Task: among 15 crystals of space group Pm-3m, find one with a Debye temperature of 895 K ± 30 K. Each candidate is calculated separately with PBEsol in VASP 6.6.1.

Earlier calculations give the following mean nearest-neighbour distances for the candidates.

```
candidate	mean nearest-neighbour distance (Å)
SrPb3Se4	3.067
Pb4Se3S	3.030
CaB6	1.860
Li8Te3S	2.614
Mg8SiGe3	2.746
RbAg3Cl4	2.862
Na3AgBr4	2.916
Ti4CN3	2.113
GePb3Se4	2.992
Mg3GaN	2.305
Fe3GeC	2.000
ScTi3N4	2.134
Lu3TiH8	1.993
SnPb3Se4	3.034
Mg4Se3S	2.692
```

The mean nearest-neighbour distance serves as a guide here, since earlier results for crystals of space group Pm-3m show that a larger mean nearest-neighbour distance mostly comes with a lower Debye temperature.

1. Mg4Se3S comes first and gives 424 K.
2. Too low, so next comes a crystal with a smaller mean nearest-neighbour distance: Lu3TiH8, at 1.993 Å. It gives 441 K.
3. Below the target. Next is CaB6, whose mean nearest-neighbour distance is smaller at 1.860 Å, with a result of 895 K.

This is the crystal that was looked for. Total: three runs.